The aim is to find, among 11 films with (001) faces, a crystal whose surface energy is 2.3 J/m² to within 0.1 J/m². Each candidate is calculated in turn with PET-OMAD-S using UPET. For each candidate, the mean nearest-neighbour distance is known from previous calculations and is shown below.

```
candidate     crystal structure    film  mean nearest-neighbour distance (Å)
In(001)                     fcc   9.2 Å                               3.3015
CaBi2(001)                 Cmcm   9.0 Å                               3.1244
SrSi(001)                  Cmcm  16.2 Å                               2.8043
FeNiSi2(001)               P2_1   8.9 Å                               2.2547
Ga(001)                    Cmce   6.7 Å                               2.6672
PtSn4(001)                 Ccce   6.5 Å                               2.6363
Pt2Mo(001)                 Immm   4.1 Å                               2.6933
HfC(001)              rock salt  20.7 Å                               2.2720
Hf5Te4(001)                I4/m   5.7 Å                               2.8519
ZrSi2(001)                 Fddd   8.9 Å                               2.5493
MgInBr3(001)               Pnma  22.7 Å                               2.7340
```

Since earlier results for films with (001) faces show that a larger mean nearest-neighbour distance mostly comes with a lower surface energy, that relation is used to decide which candidate to try.

Starting with Ga(001), the calculation gives 0.6 J/m².

Being too low, this calls for a candidate with a mean nearest-neighbour distance that is smaller. FeNiSi2(001), at 2.2547 Å, gives 2.9 J/m².

Following a linear estimate based on the last two results, a mean nearest-neighbour distance near 2.3623 Å should hit the target. Among the candidates left, HfC(001) (2.2720 Å) is nearest and gives 1.9 J/m².

Going by the results so far and the rule that guided the search, the crystal we want should have a mean nearest-neighbour distance somewhere between 2.2547 Å and 2.2720 Å, but none of the candidates still untried falls in that range. The closest result came from HfC(001), at 1.9 J/m², so this is where the search ends after three runs.